Selection of a crystal by lattice parameter a from crystals with the cubic perovskite structure

Among 10 crystals with the cubic perovskite structure, one with a lattice parameter a of 4.074 Å, within 0.010 Å, was sought. Candidates were calculated one after another with PBE in CP2K 2026.2. Known values of the mean atomic mass for the candidates were as follows.

| candidate | mean atomic mass (u) |
|---|---|
| BaBiO3 | 79 |
| BaCrO3 | 47 |
| TiInO3 | 42 |
| BaTaO3 | 73 |
| CrPbO3 | 61 |
| SrHfO3 | 63 |
| LiWO3 | 48 |
| NaTaO3 | 50 |
| KNbO3 | 36 |
| YTiO3 | 37 |

The search drew on earlier results for crystals with the cubic perovskite structure, in which a higher mean atomic mass mostly coincided with a larger lattice parameter a.

Candidate 1, CrPbO3, gave a lattice parameter a of 3.888 Å. Below target, so the search moved to a higher mean atomic mass: BaBiO3 (79 u) gave 4.453 Å. The last two results, joined by a straight line, pointed to a mean atomic mass of about 67 u. Among the remaining crystals, SrHfO3 was closest at 63 u, giving 4.128 Å. The search ended without a match. Based on the results so far and the rule that guided the search, the wanted crystal was expected to have a mean atomic mass between 61 u and 63 u, but no untried candidate fell in that range. The closest result was that of SrHfO3, at 4.128 Å.